# Target effective electron mass within crystals that contain tin

Using LDA in VASP 6.6.1, candidates from 14 crystals that contain tin are calculated in turn to find an effective electron mass of 0.49 mₑ, within 0.02 mₑ. Structures were relaxed beforehand with PBEsol.

Band gap of each candidate, from earlier calculations:

| candidate | band gap (eV) |
|---|---|
| Sr4GeSnO8 (C2/m) | 2.8 |
| SiSnC2 (P6_3mc) | 1.6 |
| BaSnP2O8 (C2/m) | 3.9 |
| Mg2Sn2SeS3 (Pm) | 0.3 |
| CsRbSnCl6 (R-3m) | 2.4 |
| HfSnPb2O6 (I4mm) | 2.3 |
| Cd4SnS6 (Cc) | 1.0 |
| Si2Ge3SnN8 (Pm) | 2.2 |
| Cd2GeSnO6 (R3) | 0.9 |
| Mg2GeSnO6 (R3) | 2.6 |
| SnC2O6 (C2) | 2.6 |
| Ge3Sn3N8 (Pm) | 0.8 |
| Ge3Sn3N8 (R3) | 0.7 |
| HfSnPb2O6 (P4/m) | 2.3 |

For crystals that contain tin, earlier calculations found a larger effective electron mass mostly where the band gap is larger. The next candidate is picked on that basis. Mg2Sn2SeS3 is calculated first and gives 0.30 mₑ. To raise the result, the next crystal has a larger band gap: SiSnC2, at 1.6 eV. Its calculation gives 0.36 mₑ. That is below the target, so the next candidate should have a larger band gap: CsRbSnCl6, whose band gap is 2.4 eV. It gives 0.48 mₑ. Found after three runs: this crystal is within the tolerance of the target value.